Among 11 films with (001) faces, a crystal with an ionisation energy of 7.485 eV is sought, within a tolerance of 0.200 eV. Each candidate is calculated in turn, with PBEsol in SIESTA. Structural relaxation was carried out separately, with PBE, before the present calculations. From previous calculations, the following values of the band gap are known for the candidates.

| candidate | crystal structure | film | band gap (eV) |
|---|---|---|---|
| SrMgS2(001) | – | 12 Å, Mg at the surface | 1.764 |
| SrS(001) | – | 12 Å, Sr at the surface | 2.544 |
| CaMgH4(001) | P2_1/m | 12.0 Å | 2.606 |
| BaSrS2(001) | – | 12 Å, Ba at the surface | 2.184 |
| CoSe2(001) | Pa-3 | 5.8 Å | 0.241 |
| NaSb(001) | P2_1/c | 11.2 Å | 0.789 |
| HfO2(001) | Pbca | 15.3 Å | 3.601 |
| MgWO4(001) | P2/c | 5.0 Å | 4.286 |
| HfGeO4(001) | I4_1/a | 8.0 Å | 3.391 |
| ZrHfO4(001) | P2_1 | 15.9 Å | 3.220 |
| SiO2(001) | P4_2/mnm | 6.7 Å | 2.044 |

Previous results for films with (001) faces point to a common tendency, namely that a larger band gap mostly accompanies a higher ionisation energy. This informs the choice.

Starting with NaSb(001), the result was 3.247 eV. The result falls short of the target. The next candidate is therefore HfO2(001), whose band gap is larger at 3.601 eV. Its result was 7.134 eV. The straight line through the two latest results met the target at a band gap of about 3.855 eV, and MgWO4(001), at 4.286 eV, was the nearest candidate left. It gave 7.635 eV. This identifies the crystal in question, and no further candidates were examined.